The task is to find, among 12 crystals of three elements, a crystal whose mean nearest-neighbour distance is 2.80 Å, allowing a deviation of 0.03 Å. We calculate the candidates one after another with r2SCAN+D3(BJ) in the unnamed code.

For every candidate the mean atomic mass is already known, as listed in the following table.

```
candidate         mean atomic mass (u)
Ga2SeS (P-6m2)                    62.6
CdTiO3 (R3c)                      41.7
MgTiO3 (R3c)                      24.0
TiNb4N5 (I4/mmm)                  49.0
HfZnO3 (R-3)                      58.4
B2AsP (Cm)                        31.9
InBiO3 (R3c)                      74.4
Bi2Sb2S3 (R-3m)                  108.2
Si2TeS3 (Cm)                      46.7
NaBiS2 (Cccm)                     74.0
GeSeS (P3m1)                      61.2
ZnSn3O4 (Pmm2)                    60.7
```

To choose among the candidates, we can draw on earlier results for crystals of three elements. In these, crystals with a higher mean atomic mass mostly have a larger mean nearest-neighbour distance.

A first calculation is made for Ga2SeS. The result is 2.39 Å.

The result lies below the target. We therefore turn to Bi2Sb2S3, which has a higher mean atomic mass of 108.2 u, and obtain 2.81 Å.

Since the value lies within the tolerance, this is the crystal we set out to find. In total the search required two runs.